### Crystals of space group P6_3/mmc screened for a target minimum direct gap

We search 14 crystals of space group P6_3/mmc for one whose minimum direct gap equals 3.62 eV within 0.10 eV. Each candidate requires a calculation with r2SCAN, carried out in VASP 6.6.1.

The following table gives the formation energy of the candidates, as obtained in earlier calculations.

| candidate | formation energy (eV/atom) |
|---|---|
| BaS | -2.2968 |
| Ba3Nb2PbO9 | -2.9230 |
| YAl3C3 | -0.5018 |
| RbCdBr3 | -1.5479 |
| RbO | -1.0998 |
| ScTlS2 | -1.6036 |
| Cs3AuTe | -0.6161 |
| Ba3CaNb2O9 | -3.2724 |
| LiBC | -0.5081 |
| GaCuS2 | -0.4836 |
| SnO2 | -1.3481 |
| Ba3SrTa2O9 | -3.2921 |
| AlBiO3 | -2.1127 |
| LaN | -1.5527 |

The choice is guided by earlier results for crystals of space group P6_3/mmc, which show that those with a higher formation energy mostly have a smaller minimum direct gap.

The search opens with ScTlS2. Its minimum direct gap is 2.00 eV. This is too low, so a crystal with a lower formation energy is chosen next: Ba3CaNb2O9, with a formation energy of -3.2724 eV/atom. It gives 3.68 eV. Since this is within the tolerance, this crystal is the one that was looked for.